I wanted the strain along [0001] under uniaxial stress at which NaAuTe (P6_3/mmc) has a density of 6.926 g/cm³, to within 0.006 g/cm³. To find it, I ran PBE in GPAW. The only settings available for runs are -1, -0.5, 0, +0.5 and +1 %.

The first run, at +1 %, gives 6.863 g/cm³. The result so far is too low. Since stretching a crystal usually lowers its density, I moved to 0 %, which gives 6.924 g/cm³. That is close enough to 6.926 g/cm³, so I ended the search here.